**Which of the crystals that contain magnesium has the wanted band gap**

Task: among 13 crystals that contain magnesium, find one with a band gap of 2.304 eV, within 0.100 eV. The band gap is calculated one candidate at a time with LDA in GPAW 26.7.0.

Known from earlier calculations, the mean nearest-neighbour distance values of the candidates are as follows.

| candidate | structure | mean nearest-neighbour distance (Å) |
|---|---|---|
| MgZnO2 | Cmmm | 1.919 |
| MgCdAg2 | Heusler | 2.808 |
| MgZnCd2Te4 | P3m1 | 2.696 |
| Mg2SnF6 | P-62m | 2.024 |
| MgZnO2 | P-6m2 | 1.977 |
| Mg3HgSe4 | P-43m | 2.551 |
| MgAgSb | half-Heusler | 2.767 |
| Li6MgCl8 | Fm-3m | 2.476 |
| Mg3Zr3Tl2 | Amm2 | 2.948 |
| LiMg2Ga | Heusler | 2.827 |
| MgCdSeS | R3m | 2.466 |
| MgZnCd2 | Heusler | 2.860 |
| Mg3SiO | Pm-3m | 2.242 |

The choice rests on earlier results for crystals that contain magnesium. There, the band gap is mostly smaller where the mean nearest-neighbour distance is larger. A first run on MgZnCd2Te4 returns a band gap of 0.990 eV. To bring the value up, the next candidate has a smaller mean nearest-neighbour distance: Li6MgCl8 (2.476 Å). It returns 6.052 eV. The last two points suggest, on a straight line, a mean nearest-neighbour distance of about 2.639 Å. With 2.551 Å, Mg3HgSe4 is the closest remaining choice, giving 1.380 eV. No match was found. Given the rule that guided the search and the values found so far, the mean nearest-neighbour distance of the wanted crystal should fall between 2.476 Å and 2.551 Å. Every untried candidate lies outside that range. The nearest value came from Mg3HgSe4, at 1.380 eV.